# Setting thickness of a film with (100) faces for a target minimum direct gap in AlInP2 (P-4m2)

Which thickness of a film with (100) faces gives AlInP2 (P-4m2) a minimum direct gap of 1.415 eV? The tolerance is 0.008 eV. Runs with PBEsol in GPAW 26.7.0 settle this. Only the settings 6, 10, 14 and 18 Å are available for runs.

The search starts at 10 Å. The value there is 1.315 eV.

The value is too low. One run gives no direction. The second run, at 6 Å, yields 0.715 eV.

The search went the wrong way. Going to the other side, at 14 Å, gives 1.389 eV.

The value moved toward the target without reaching it. The next setting is 18 Å. It yields 1.409 eV.

This value counts as a match for the target of 1.415 eV. The search ends here.